We look for a crystal with an effective hole mass of 2.1 mₑ, allowing 0.1 mₑ. There are 11 candidates, all crystals that contain scandium. The calculations use r2SCAN in VASP 6.6.1, one candidate at a time. Earlier calculations give the band gap of each candidate. The table lists them.

```
candidate            band gap (eV)
Y2ScAlN4 (I4/mmm)             0.83
LuScTi2O7 (C2/c)              4.06
YScAl2N4 (Cm)                 1.45
ScIn2N3 (P3m1)                1.01
ScIn2N3 (Immm)                1.26
Sc3Al2BN6 (P3m1)              3.05
ScGaIn4N6 (P3)                1.21
ScAlGa2O6 (R3)                4.44
LaSc3Al4O12 (Im-3m)           2.10
LiScAg2Cl6 (Fm-3m)            2.19
Y3Sc2GaN6 (Cm)                0.82
```

Earlier results for crystals that contain scandium show that a larger band gap mostly goes with a larger effective hole mass. We use this to choose.

1. The first candidate is ScIn2N3 (P3m1). Its effective hole mass comes out as 0.5 mₑ.
2. Too low. Next is ScAlGa2O6, whose band gap is larger (4.44 eV). The result is 2.1 mₑ.

This is the crystal we were looking for.